### The strain along [1-100] under uniaxial stress at which La2SeCl2F2 (R-3m) attains a specified uniaxial stress

This brief records a search for the strain along [1-100] under uniaxial stress that brings the uniaxial stress of La2SeCl2F2 (R-3m) to -2.852 GPa, to within 0.300 GPa, using HSE06+D3(BJ) as implemented in the unnamed plane-wave code. The runs were restricted to -2.4, -1.2, +1.2 and +2.4 %, and no other settings can be evaluated.

The search begins at +1.2 %, which gives 1.224 GPa. At this stage the result is too high. It is known that more stretching needs more tensile stress. The search therefore moves to -1.2 %, where the value is -1.327 GPa. A straight line through the last two runs reaches the target at about -2.6 %. The nearest available setting, -2.4 %, gives -2.738 GPa. This meets the target within the tolerance. The search concludes after three runs.